### Adjusting pressure to reach a specified maximum atomic spin moment in FeNi2Ir (Pmm2)

At which pressure does the maximum atomic spin moment of FeNi2Ir (Pmm2) reach 2.786 μB, within 0.007 μB? Calculations with PBE in VASP are used to find it. The available settings are 0, 3, 6 and 12 GPa, and runs at any other setting are not possible.

Run 1, at 12 GPa: 2.718 μB.
Too low at the extreme setting, so the next run moves inward. At 6 GPa the result is 2.790 μB.
This matches the target within tolerance. Two runs in total.